Runs with PBE in CP2K search for the biaxial strain in the (0001) plane that brings the in-plane stress of AlBN2 (R3m) to -5.9 GPa, within 0.6 GPa. Runs are possible only at -1, -0.5, +0.5 and +1 %.

Run one: +1 %, giving 5.3 GPa.

Because more stretching needs more tensile stress, a value that is too high calls for a move toward +0.5 %. There the result is 2.7 GPa.

From the last two runs, a linear estimate gives roughly -1.15 %. -1 % is the nearest setting on offer, and it yields -5.8 GPa.

Close enough to -5.9 GPa. The search stops after three runs.

All runs described above are listed below in the order they were made.

```
strain (%)  in-plane stress (GPa)
1                             5.3
0.5                           2.7
-1                           -5.8
```